This search looks for the share of Sn replaced by Ge that brings the band gap of SnSe (Pnma) to 1.846 eV, with a tolerance of 0.020 eV, using PBE0 calculations run in PySCF. The geometries were taken from an earlier relaxation with r2SCAN+rVV10. Only the settings 0, 25, 62.5, 87.5 and 100 % were available for the runs.

Starting at 62.5 %, we obtain 2.030 eV.

The first value is too high. A run at 87.5 % is needed to establish the direction, and it gives 2.135 eV.

A straight line through the last two runs reaches the target at about 19 %. The nearest available setting is 25 %, which gives 1.974 eV.

The change was in the right direction but too small, so we go on to 0 % and obtain 1.849 eV.

Since this matches the target of 1.846 eV within the tolerance, no further runs are needed.

For reference, every run from the preceding steps is collected here in chronological order.

```
share replaced (%)  band gap (eV)
62.5                        2.030
87.5                        2.135
25                          1.974
0                           1.849
```